Find the biaxial strain in the (001) plane at which Hf2WMoO10 (Pm) has a density of 7.26 g/cm³, within 0.01 g/cm³. The runs use r2SCAN in VASP 6.6.1. Runs are possible only at -0.5, 0, +0.5 and +1 %.

The first run, at 0 %, gives 7.36 g/cm³.

The value is too high. We know that stretching a crystal usually lowers its density, so +1 % is the setting to try, and it yields 7.26 g/cm³.

So the setting sought is +1 %, where the value is 7.26 g/cm³. It took two runs to reach 7.26 g/cm³.